Which of 11 crystals of three elements has a mean nearest-neighbour distance of 3.0786 Å, within 0.0300 Å? The mean nearest-neighbour distance is calculated for one candidate at a time, with MACE-MPA-0 in MACE. We already have the mean atomic mass for all candidates:

```
candidate  structure  mean atomic mass (u)
Nb4CN3            Cm                  53.2
NbVN2          P-3m1                  43.0
Cs3CuO      P6_3/mmc                  95.7
Al3InP4           Pm                  40.0
Ta3Nb3Zn4       Amm2                 108.3
HfV3O8         P-4m2                  38.3
ScBN2            R3m                  20.9
Al3Ni2Cu        Cmmm                  43.6
Mg4TeSe3       P-43m                  57.7
TiSi2N4        I-42d                  22.9
CrFeNi2         P4mm                  56.3
```

Among crystals of three elements, a higher mean atomic mass mostly goes with a larger mean nearest-neighbour distance. Earlier results show this. We use it to pick the next candidate.

1. We start with Mg4TeSe3. The result is 2.6350 Å.
2. Below target, so the search turns to a higher mean atomic mass. Cs3CuO has 95.7 u and gives 3.0690 Å.

The result matches 3.0786 Å within the tolerance. The search among the crystals stops here.